At which share of P replaced by Sb does the Young's modulus of ZnGeP2 (I-42d) come to 71.1 GPa, within 3.0 GPa? This question is answered here with PBEsol calculations in the unnamed code. Only the settings 0, 25, 50, 75 and 100 % were available for the runs.

The search begins at 25 %, where the result is 109.1 GPa. This is too high, and one run alone does not show which way to go, so a second run was made at 50 %, which gives 89.2 GPa. From a linear estimate based on the last two runs, the target should be reached at about 73 %. Running at the nearest available setting, 75 %, gives 82.2 GPa. The last step went in the right direction but not far enough, so the next run was made further on at 100 %, which gives 70.5 GPa. This value is sufficiently close to the target, and so no further runs were needed. From interpolation between the runs, the setting that gives exactly 71.1 GPa is about 98.7 %.